# Selection by refractive index at 589 nm with excitons within a set of crystals of space group I-42d

Among 10 crystals of space group I-42d, which one has a refractive index at 589 nm with excitons of 2.492? The tolerance is 0.030. Candidates are calculated one after another with HSE06+BSE in VASP. The crystal structures were relaxed beforehand with r2SCAN.

The following table gives the mean atomic mass of all candidates. These values were available before the search.

```json
[
  {"candidate": "AlAgS2", "mean atomic mass (u)": 50},
  {"candidate": "NaGaS2", "mean atomic mass (u)": 39},
  {"candidate": "LiAlS2", "mean atomic mass (u)": 25},
  {"candidate": "NaBO2", "mean atomic mass (u)": 16},
  {"candidate": "LiAlSe2", "mean atomic mass (u)": 48},
  {"candidate": "AgPN2", "mean atomic mass (u)": 42},
  {"candidate": "AgBO2", "mean atomic mass (u)": 38},
  {"candidate": "BeSiN2", "mean atomic mass (u)": 16},
  {"candidate": "LiAlO2", "mean atomic mass (u)": 16},
  {"candidate": "LiAlTe2", "mean atomic mass (u)": 72}
]
```

The choice of candidates follows a trend seen in earlier results for crystals of space group I-42d. In these, a higher mean atomic mass usually comes with a higher refractive index at 589 nm with excitons. We start with BeSiN2. The calculation gives 2.176. This is too low. A crystal with a higher mean atomic mass is next: AgBO2, with 38 u. It gives 2.102. The result for AgBO2 moved away from the target, against the rule of thumb. So mean atomic mass is not all that counts. We are below the target. So we look for a higher mean atomic mass. AlAgS2, at 50 u, gives 2.487. This crystal meets the requirement. The search ends after three runs.